## Crystals that contain selenium: search by band gap

The task is to find, among 11 crystals that contain selenium, one with a band gap within 0.070 eV of 1.034 eV. Each candidate requires a separate HSE06@PBE calculation in GPAW. Before the calculations reported here, each structure was relaxed using PBE. The mean atomic mass of each candidate is already known and is listed below.

| candidate | structure | mean atomic mass (u) |
|---|---|---|
| Mg2Zn2TeSeS2 | P1 | 56.3 |
| ZnCdSeS | Cm | 72.2 |
| ZnHgSeS | R3m | 94.3 |
| Rb2Se | antifluorite | 83.3 |
| Zn4Te2SeS | P3m1 | 78.5 |
| Cd6Se5S | P3m1 | 91.8 |
| Te5Se | P2 | 119.5 |
| AlAgSeS | Cc | 61.5 |
| Hf2SeSF4 | P4/mmm | 68.0 |
| SnPSe3 | P2_1/c | 77.3 |
| Pb2SeS | P4mm | 131.4 |

Among crystals that contain selenium, a higher mean atomic mass has in earlier results mostly gone with a smaller band gap. The choice of candidates follows this rule. AlAgSeS is calculated first. Its band gap is 2.521 eV. Too high. Next: Te5Se, with a higher mean atomic mass (119.5 u). Result: 0.698 eV. The result falls short of the target. The next candidate has a lower mean atomic mass: ZnHgSeS (94.3 u), giving 1.049 eV. This crystal is the one sought, and the search ends after three runs.